## Finding the biaxial strain in the (001) plane that gives AlGa2As2P (Imm2) a chosen strain normal to the plane

Here the task is to find the biaxial strain in the (001) plane that brings the strain normal to the plane of AlGa2As2P (Imm2) to 0.4 %, with a tolerance of 0.1 %. The runs are done with PET-OMat-S in UPET 0.3.1. For this question I work with the settings -1, -0.5, +0.5 and +1 % only, because those are the ones at which a run can be done.

Starting at +0.5 %, I find −0.5 %. I have a value that is too low. Because a crystal that is stretched in a plane usually gets thinner across it, the next setting to try is −1 %, and it yields 0.9 %.

The linear estimate from the last two runs is about −0.46 %. The nearest setting I can use is −0.5 %, and there I obtain 0.5 %. That meets the target 0.4 % within the tolerance, and I stop.